To find which of 12 films that contain silicon reaches a work function of 3.60 eV within 0.05 eV, the candidates are calculated one by one with PBEsol in the unnamed code.

Earlier calculations give the mean nearest-neighbour distance of each candidate, as listed below.

```
candidate	crystal structure	film	mean nearest-neighbour distance (Å)
BaPt4Si4(100)	I4/m	8.4 Å	2.4550
YNi2Si2(100)	I4/mmm	7.9 Å	2.3654
SrSi2(001)	P4_332	9.7 Å	2.6290
Ti2Si2GeC(001)	–	9 Å, C at the surface	2.0596
LaMnSi2(001)	Cmcm	10.0 Å	2.5185
ThCoSi3(100)	I4mm	10.3 Å	2.3904
Pt4SiGe2C(001)	–	11 Å, C at the surface	2.2009
NiPtSiGe(010)	P2_1/m	7.1 Å	2.3085
Th2SiGe(010)	–	12 Å, Th at the surface	2.8310
Hf2TaSi2(100)	P4/mbm	6.8 Å	2.5741
ScVSi4(110)	F222	8.3 Å	2.4698
Pt2SiGe(100)	–	7 Å, Ge at the surface	2.4010
```

As earlier results for films that contain silicon show, those with a larger mean nearest-neighbour distance tend to have a smaller work function, which serves as a guide in choosing candidates.

With ScVSi4(110) as the first candidate, the result is 3.91 eV. Since the value is too high, a crystal with a larger mean nearest-neighbour distance is chosen next. This is Hf2TaSi2(100), with 2.5741 Å, and it gives 4.00 eV. Moving away from the target, the result for Hf2TaSi2(100) runs against the rule of thumb, and mean nearest-neighbour distance evidently is not all that counts. The search goes on. To bring the value down, the next candidate is Th2SiGe(010), whose mean nearest-neighbour distance is larger at 2.8310 Å. The result is 3.45 eV. Next comes SrSi2(001), chosen for its smaller mean nearest-neighbour distance of 2.6290 Å because the last result was too low, and it yields 3.60 eV. Here the tolerance is met, and this crystal is the one that was looked for.